**Screening crystals that contain tin by minimum direct gap**

This search goes through 11 crystals that contain tin to find one with a minimum direct gap of 0.64 eV, within 0.10 eV. Candidates are calculated one by one with optB86b-vdW, using VASP 6.6.1. The crystal structures were relaxed beforehand with a different method, PBE.

The following table shows each candidate with its known mean atomic mass.

```
candidate           mean atomic mass (u)
Sr2ZrSnO6 (Pmna)                   48.12
SnTe2O6 (Pa-3)                     52.21
SnPb2S3 (P2_1/m)                  104.88
SnBrCl (P4/nmm)                    78.02
Sn3N4 (I-43d)                      58.88
Rb2Sn2I3Cl3 (Pmmm)                 89.54
WSnO5 (Pm)                         54.65
Si5GeSn2 (Pm)                      56.31
Sn2SeS3 (Ima2)                     68.76
ScSn2BiO6 (Imm2)                   58.73
Ca2TiSnO6 (P4/mmm)                 34.27
```

For crystals that contain tin, earlier results give a useful rule: when the mean atomic mass is higher, the minimum direct gap is mostly smaller. The choice below follows this rule. First, Si5GeSn2 is calculated. The result is a minimum direct gap of 0.40 eV. This is too low, so the next candidate should have a lower mean atomic mass. We take SnTe2O6, whose mean atomic mass is 52.21 u. It gives 3.26 eV. Too high. Following the rule of thumb, we pick WSnO5, with a higher mean atomic mass of 54.65 u. The result is 1.12 eV. No crystal was found. To see why the search stops, compare two facts. First, the results so far and the search rule require a mean atomic mass between 54.65 u and 56.31 u. Second, none of the candidates not yet tried lies in that range. The result nearest to the range was 0.40 eV, for Si5GeSn2.